This brief looks for the biaxial strain in the (001) plane at which Si3GeSn2N8 (Pm) has a volume per atom of 12.50 Å³, to within 0.02 Å³. The calculations use MACE-MPA-0 and are run with MACE. For reference, the available settings are -3, -2, -1 and 0 %, and no others.

We begin at 0 %, which gives 12.81 Å³.

The current value is too high. From physics, stretching a crystal usually gives it more volume, so the search steps to -1 %. This gives 12.65 Å³.

A straight line through the last two runs reaches the target at about -1.9 %. The nearest available setting is -2 %, which gives 12.49 Å³.

With this, the target of 12.50 Å³ is reached within the tolerance, and no further runs are needed.